We set out to find which of 13 crystals of space group P-4m2 has a longitudinal speed of sound of 6.3 km/s, within 0.1 km/s, calculating the longitudinal speed of sound with PBEsol in SIESTA for one candidate at a time. Previous calculations provide the mean nearest-neighbour distance for all candidates, which are summarised in the table that follows.

```json
[
  {"candidate": "Si3Pb", "mean nearest-neighbour distance (Å)": 2.463},
  {"candidate": "SiGe2Pb", "mean nearest-neighbour distance (Å)": 2.526},
  {"candidate": "AgInTe2", "mean nearest-neighbour distance (Å)": 2.776},
  {"candidate": "Li2Mg2BiAs", "mean nearest-neighbour distance (Å)": 2.768},
  {"candidate": "Si3Sn", "mean nearest-neighbour distance (Å)": 2.441},
  {"candidate": "CdSnAs2", "mean nearest-neighbour distance (Å)": 2.637},
  {"candidate": "Si11Sn", "mean nearest-neighbour distance (Å)": 2.387},
  {"candidate": "Ge3Sn", "mean nearest-neighbour distance (Å)": 2.548},
  {"candidate": "Mg2SeS", "mean nearest-neighbour distance (Å)": 2.506},
  {"candidate": "Zn2SeS", "mean nearest-neighbour distance (Å)": 2.381},
  {"candidate": "SiGe3", "mean nearest-neighbour distance (Å)": 2.433},
  {"candidate": "InBP2", "mean nearest-neighbour distance (Å)": 2.178},
  {"candidate": "AlInBi2", "mean nearest-neighbour distance (Å)": 2.814}
]
```

Within crystals of space group P-4m2, earlier results show the mean nearest-neighbour distance and the longitudinal speed of sound moving in opposite directions for the most part, with a larger mean nearest-neighbour distance mostly meaning a lower longitudinal speed of sound, and this informed the order of the search.

1. The search opened with SiGe2Pb, which gave 4.0 km/s.
2. As that fell short of the target, InBP2 followed, a crystal with a smaller mean nearest-neighbour distance (2.178 Å), and it gave 6.3 km/s.

This is the crystal that was sought, so the search ended here after two runs.